Tuning the elastic constant C12 of SrGaSiH (P3m1) by biaxial strain in the (0001) plane

At which biaxial strain in the (0001) plane does SrGaSiH (P3m1) have an elastic constant C12 of 19.00 GPa, to within 0.90 GPa? We address this with PBEsol calculations in Quantum ESPRESSO. Runs were possible only at the settings 0, +1.2, +2.4 and +3.6 %.

The first run, at 0 %, gives 36.01 GPa.
Since the first setting lies at one end of the range, a result that is too high leaves only one side open. The search moves to +1.2 %. This run gives 29.21 GPa.
The result moved toward the target but fell short. We continue to +2.4 %. This gives 23.53 GPa.
By a linear estimate, the target lies at roughly +3.4 %. The run is made at +3.6 %, the nearest available setting. It returns 18.49 GPa.
The result falls within the tolerance. In total, the search took four runs.

The following table repeats each run from the text above in sequence.

| strain (%) | C12 (GPa) |
|---|---|
| 0 | 36.01 |
| 1.2 | 29.21 |
| 2.4 | 23.53 |
| 3.6 | 18.49 |